To find a crystal among 11 crystals of space group F-43m that contain nickel whose mean nearest-neighbour distance equals 2.569 Å within 0.010 Å, we calculated the mean nearest-neighbour distance candidate by candidate using r2SCAN in the unnamed code.

Each candidate's mean atomic mass was known beforehand and is given in the table below.

| candidate | mean atomic mass (u) |
|---|---|
| NiCuAgSn | 87 |
| AlNiAg2 | 75 |
| LiCoNiGe | 49 |
| TiNi4SnO8 | 38 |
| ZrInNi4 | 73 |
| AlNiCu2 | 53 |
| LiAlNi4Se8 | 64 |
| TiNiWMo | 97 |
| AlNiRu2 | 72 |
| InNi2Ag | 85 |
| NiCu2Sn | 76 |

For crystals of space group F-43m that contain nickel, a higher mean atomic mass has mostly been found alongside a larger mean nearest-neighbour distance in earlier results, which informed the order in which candidates were examined.

The search started with NiCuAgSn, whose mean nearest-neighbour distance comes out as 2.685 Å. As the value lies above the target, the search continued with NiCu2Sn, which has a lower mean atomic mass of 76 u and gives 2.595 Å. Going by a linear estimate through the last two results, the target lies at a mean atomic mass near 73 u. Among the remaining crystals, ZrInNi4 is closest with 73 u, and it gives 2.563 Å. Its value matches the target of 2.569 Å within the tolerance, so this is the crystal that was sought.